This search aims to find the pressure at which ZrH2 (I4/mmm) attains a lattice parameter c of 4.1153 Å, to within 0.0100 Å, using LDA calculations in CP2K. Runs were possible at 0, 5, 10 and 15 GPa and at no other settings, which limits the question to these points.

We begin at 0 GPa, which yields 4.2974 Å. The value so far was too high. Because pressure usually shortens the lattice parameters, the next run used 10 GPa, which gave 4.1525 Å. Since the last change was in the right direction but too small, we go further to 15 GPa and obtain 4.0869 Å. Neither 10 GPa nor 15 GPa meets the target within the tolerance, even though these neighbouring settings give results on either side of 4.1153 Å. The smaller deviation belongs to 15 GPa, which gives 4.0869 Å, while a straight line between the two results reaches the target near 12.8 GPa.

All of these runs are collected in the following table in the order in which they were carried out.

| pressure (GPa) | c (Å) |
|---|---|
| 0 | 4.2974 |
| 10 | 4.1525 |
| 15 | 4.0869 |